### A survey of crystals that contain niobium in search of a wanted quasiparticle mass enhancement

Which of 11 crystals that contain niobium has a quasiparticle mass enhancement of 1.15, within 0.01? We answer this by calculating candidates one by one with PBEsol+DMFT in w2dynamics. Before these calculations, all structures were relaxed with r2SCAN. The DMFT results are for the paramagnetic state at 600 K.

Earlier calculations give the maximum lasting d-shell moment for every candidate, as listed in the following table.

```json
[
  {"candidate": "NbAl3Mo4 (P4/mmm)", "max. lasting moment of a d shell (μB)": 0.108},
  {"candidate": "Nb6CN2 (P-31m)", "max. lasting moment of a d shell (μB)": 0.049},
  {"candidate": "NbB2 (I4_1/amd)", "max. lasting moment of a d shell (μB)": 0.075},
  {"candidate": "NbAl5Ni2 (I4/mmm)", "max. lasting moment of a d shell (μB)": 0.077},
  {"candidate": "NbSe (WC type)", "max. lasting moment of a d shell (μB)": 0.152},
  {"candidate": "Nb3Ni (Pm-3n)", "max. lasting moment of a d shell (μB)": 0.108},
  {"candidate": "NbSi2 (I4/mmm)", "max. lasting moment of a d shell (μB)": 0.088},
  {"candidate": "NbW2CN2 (Amm2)", "max. lasting moment of a d shell (μB)": 0.027},
  {"candidate": "ZrNb2CN2 (Imm2)", "max. lasting moment of a d shell (μB)": 0.082},
  {"candidate": "NbAl (P4/mmm)", "max. lasting moment of a d shell (μB)": 0.093},
  {"candidate": "TaNbN (P4/nmm)", "max. lasting moment of a d shell (μB)": 0.102}
]
```

For crystals that contain niobium, a larger maximum lasting d-shell moment mostly goes with a larger quasiparticle mass enhancement, as earlier results show. We use this to choose among the candidates.

We begin with NbAl, which gives 1.10. The value lies below the target, so the next candidate should have a larger maximum lasting d-shell moment. We choose NbAl3Mo4 (0.108 μB) and obtain 1.13. Being below the target, this points to a larger maximum lasting d-shell moment, so we try NbSe at 0.152 μB. It yields 1.14. This crystal is the one we were looking for, found after three runs.